Tuning the density of WMo2S6 (Cm) through the biaxial strain in the (001) plane

The aim of this part of the work was to locate the biaxial strain in the (001) plane for which the density of WMo2S6 (Cm) equals 5.75 g/cm³ within a tolerance of 0.02 g/cm³. The calculations were carried out with PET-MAD-S 1.6+D3(BJ) in UPET. Since runs are possible only at -1.5, 0, +1.5 and +3 %, the answer is restricted to these values.

At 0 %, the initial run gives 5.89 g/cm³. It is known that stretching a crystal usually lowers its density. As the current result was too high, this pointed to +3 % as the next setting, and the run there gave 5.60 g/cm³. A straight line through the last two results reaches the target at about +1.4 %. The nearest available setting is +1.5 %, which gives 5.74 g/cm³. The result is thus within the tolerance, and the search concluded after three runs in total.